For 8 films with (10-10) faces that contain antimony, the question is which one reaches an electron affinity of 4.0 eV within 0.1 eV. One candidate after another is calculated with PBEsol, using GPAW 26.7.0.

Earlier calculations give the mean nearest-neighbour distance of each candidate, as listed below.

```
candidate	crystal structure	film	mean nearest-neighbour distance (Å)
GaSb(10-10)	wurtzite	3.7 Å	2.6173
In3Sb2P(10-10)	–	12 Å, P at the surface	2.6705
InSb(10-10)	–	12 Å, Sb at the surface	2.7922
Ga3Sb2As(10-10)	–	11 Å, As at the surface	2.5414
In3BiSb2(10-10)	–	12 Å, Bi at the surface	2.8170
In3Sb2As(10-10)	–	12 Å, As at the surface	2.7140
Ga6SbAs5(10-10)	P31m	6.1 Å	2.4583
K2Sn2SbAs(10-10)	–	7 Å, Sb at the surface	2.9095
```

Previous results show a trend within films with (10-10) faces that contain antimony: a larger mean nearest-neighbour distance mostly goes with a smaller electron affinity. The search uses this to choose.

As a starting point, In3Sb2As(10-10) is calculated, giving an electron affinity of 4.3 eV. Since the result exceeds the target, the next candidate is In3BiSb2(10-10), with a larger mean nearest-neighbour distance of 2.8170 Å. Its result is 3.8 eV. According to a linear estimate from the last two results, the target corresponds to a mean nearest-neighbour distance of about 2.7758 Å. The nearest remaining candidate is InSb(10-10), at 2.7922 Å, which yields 4.0 eV. With this value inside the tolerance, the search is complete after three runs.